**Finding the biaxial strain in the (001) plane that gives Hf3PbO8 (Immm) its target mean nearest-neighbour distance**

Task for Hf3PbO8 (Immm): tune the biaxial strain in the (001) plane until the mean nearest-neighbour distance hits 2.057 Å, within 0.002 Å. All runs use PBEsol in VASP 6.6.1. We can run the calculations only at -3, -2, -1 and 0 %.

At -1 % the calculation returns 2.072 Å. We know that stretching a crystal usually moves its atoms apart. With the value too high, the next setting is -2 %, and it returns 2.058 Å. This meets the target of 2.057 Å, so no further runs are needed.